## Finding the biaxial strain in the (001) plane at which CrFeNi2 (Pmmm) reaches a set strain normal to the plane

For CrFeNi2 (Pmmm), find the biaxial strain in the (001) plane at which the strain normal to the plane comes to -0.4 % within 0.1 %. Each run is a calculation with PBE in Quantum ESPRESSO 7.5. Only the following settings are available: -1.6, -0.8, +0.8 and +1.6 %.

At -0.8 %, the first run gives 0.4 %. Here the value is too high. It is known that a crystal that is stretched in a plane usually gets thinner across it, so +0.8 % is chosen next. The run gives -0.4 %. Since this lies within the tolerance of the target value, no further runs are needed.